Which of the 13 crystals of space group P4/mmm has an elastic constant C13 of 200.0 GPa, within 7.0 GPa, is found by calculating candidates in turn with PBEsol in GPAW. Earlier calculations give the formation energy for each candidate, as listed below.

| candidate | formation energy (eV/atom) |
|---|---|
| Ti2AlRu | -0.49 |
| TaNbV2C4 | -0.51 |
| TaNbRu2 | -0.25 |
| CaTaNO2 | -2.33 |
| BaZr2PbO6 | -2.94 |
| HfTiB2 | -0.33 |
| SrPbO2 | -1.91 |
| Ti2TaNbC4 | -0.83 |
| TiRu2W | -0.26 |
| BaSrHf2O6 | -3.39 |
| Ta2IrW | -0.30 |
| TaCuIr2 | -0.39 |
| K2LiInCl6 | -1.61 |

Earlier results for crystals of space group P4/mmm show that those with a higher formation energy mostly have a higher elastic constant C13. This guides the choice of the next candidate.

We start with HfTiB2. The result is 57.5 GPa. The last result is too low, so the next candidate has a higher formation energy: TaNbRu2, with -0.25 eV/atom. It gives 199.2 GPa. This is the crystal that was looked for. The search took two runs.